Using MACE-MPA-0 in MACE, I looked for the strain along [0001] under uniaxial stress at which the mean nearest-neighbour distance of Co3PdSi3Ge (R3) equals 2.335 Å to within 0.001 Å. I could only run the calculations at -3.6, -2.4, -1.2 and 0 %, so the answer has to come from those settings.

My first run, at 0 %, gives 2.348 Å. So far the value was too high. It is well established that stretching a crystal usually moves its atoms apart, so the next setting to try was -1.2 %, and it gave 2.341 Å. Fitting a straight line to the last two runs points to about -2.2 %. The nearest setting, -2.4 %, gives 2.334 Å. This is within the tolerance, so the search is over.